**ZnS (wurtzite): energy above the undeformed crystal against shear strain ε_xz**

We look for the shear strain ε_xz that brings the energy above the undeformed crystal of ZnS (wurtzite) to 1.3 meV/atom. A deviation of 0.1 meV/atom is allowed. The method is LDA, in the unnamed plane-wave code. The available settings are +0.33, +0.67, +1, +1.33, +1.67 and +2 %, and no others.

Start at +0.67 %. The result is 0.3 meV/atom. The value so far is too low. We know that the energy rises as the crystal is deformed further. So the next setting is +1.67 %. It gives 2.0 meV/atom. The target is between the values at +0.67 % and +1.67 %. We try +1.33 % and get 1.3 meV/atom. That is close enough. The search took three runs.